A target shear modulus sought across crystals that contain aluminium

Calculations with PET-OMat-S in UPET 0.3.1 are used to find, among 15 crystals that contain aluminium, one whose shear modulus equals 148 GPa within 4 GPa. One candidate is calculated at a time. Earlier calculations give the following values of formation energy for the candidates.

| candidate | formation energy (eV/atom) |
|---|---|
| Al3In5P8 (C2/m) | −0.040 |
| RbAl6Au4 (P-6m2) | −0.364 |
| AlGa5As6 (Pm) | −0.356 |
| Ta3AlRu2 (P4/mmm) | −0.248 |
| Ti3Al2W3C4 (P-3m1) | −0.501 |
| Ti2AlCo (P4/mmm) | −0.355 |
| GdAlCu (P6_3/mmc) | −0.370 |
| Al2In2SbAs3 (Pm) | −0.274 |
| Al2CoCu (Cmme) | −0.382 |
| Al3CuAs2Te2 (P-4m2) | −0.402 |
| Sc2AlN3 (Immm) | −1.640 |
| AlGa2InSb3As (Cm) | −0.162 |
| Al4NiCu2Ag (Pmmm) | −0.238 |
| Al9CuAg2 (P4/mmm) | 0.021 |
| Y6ScAlN8 (C2/m) | −1.635 |

The choice of candidate is guided by earlier results for crystals that contain aluminium: where the formation energy is higher, the shear modulus is mostly lower. The first candidate is Ti2AlCo, with a shear modulus of 40 GPa. Too low, so the search moves to a lower formation energy. Y6ScAlN8, with −1.635 eV/atom, gives 104 GPa. This result is too low. A crystal with a lower formation energy is therefore next. This is Sc2AlN3, with a formation energy of −1.640 eV/atom. It gives 146 GPa. With this result the target of 148 GPa is met within the tolerance, and this crystal is therefore the answer.